For BN (wurtzite), we search for the pressure at which the lattice parameter a equals 2.5221 Å within 0.0010 Å. All runs use MACE-MPA-0 in MACE. The set of possible settings consists of 0, 2.5, 5, 7.5 and 10 GPa and nothing in between.

We start at 0 GPa and obtain 2.5414 Å.

The current result is too high. We use the fact that pressure usually shortens the lattice parameters and choose 2.5 GPa as the next setting. This run gives 2.5361 Å.

The linear estimate from the last two runs points to about 9.1 GPa. We run at 10 GPa, the closest available setting, and obtain 2.5216 Å.

The search ends at 10 GPa, where the value of 2.5216 Å meets the target, after three runs.

The following table collects the runs in the sequence in which they are carried out.

```
pressure (GPa)   a (Å)
0               2.5414
2.5             2.5361
10              2.5216
```